We search 14 sheets that contain tellurium for a minimum direct gap of 0.483 eV within 0.050 eV, running LDA in CP2K on one candidate after another.

The table below lists the mean nearest-neighbour distance of each candidate from earlier calculations.

| candidate | form | mean nearest-neighbour distance (Å) |
|---|---|---|
| Al2TeSe | 2 layers | 2.530 |
| ScGeBiTe4 | single layer | 2.916 |
| GaGeTe | single layer | 2.482 |
| GaInTe2 | parallel, Te over a hollow | 2.658 |
| Sc2Bi2Te5Se | single layer | 2.843 |
| ScSbTeSe2 | single layer | 2.773 |
| BiSbTe3 | 2 layers | 3.015 |
| Ga3Te2Se | 2 layers | 2.485 |
| GaTe | 3 layers | 2.527 |
| BiPTe2Se | single layer | 2.835 |
| ScTeCl | single layer | 2.680 |
| AsTeCl | single layer | 2.699 |
| Mo2TeSe3 | 2 layers | 2.541 |
| Sc2TeSeS | single layer | 2.606 |

Among sheets that contain tellurium, those with a larger mean nearest-neighbour distance mostly have a smaller minimum direct gap, according to earlier results. We use this to choose the next candidate.

1. We start with Sc2TeSeS, which gives 1.230 eV.
2. The result exceeds the target. We move to a larger mean nearest-neighbour distance and take ScGeBiTe4 (2.916 Å), which yields 0.860 eV.
3. Above target. Next comes BiSbTe3, with a larger mean nearest-neighbour distance (3.015 Å), and the result is 0.477 eV.

That value meets the target, which identifies this crystal and ends the search.